Screening crystals of three elements for a chosen transverse speed of sound

We are looking for a transverse speed of sound of 4.4 km/s, within 0.1 km/s, among 13 crystals of three elements. The transverse speed of sound is calculated for one crystal at a time, with LDA in CP2K.

From earlier calculations we already know the mean nearest-neighbour distance of every candidate:

| candidate | mean nearest-neighbour distance (Å) |
|---|---|
| ZnCdTe2 (R3m) | 2.66 |
| CsCdCl3 (cubic perovskite) | 2.79 |
| ZrMoN2 (P-6m2) | 2.17 |
| VCo2Si2 (I4/mmm) | 2.28 |
| Na3SbS4 (I-43m) | 2.55 |
| AlGa4Sb5 (Imm2) | 2.62 |
| Ga3AsP2 (P3m1) | 2.35 |
| AlIn3P4 (P-4m2) | 2.46 |
| CdSnAs2 (I-42d) | 2.60 |
| Al3Bi2As (P3m1) | 2.57 |
| ScInN2 (P4/mmm) | 2.26 |
| Si3Ge4Sn (P-43m) | 2.41 |
| CdSnAs2 (R-3m) | 2.79 |

To choose the next candidate, we use a trend from earlier results for crystals of three elements: where the mean nearest-neighbour distance is larger, the transverse speed of sound is mostly lower.

1. We start with AlGa4Sb5, which gives 2.5 km/s.
2. Being below the target, the result points to a smaller mean nearest-neighbour distance. For ScInN2 (mean nearest-neighbour distance 2.26 Å), the calculation gave 4.4 km/s.

This crystal fits the target, and the search is done.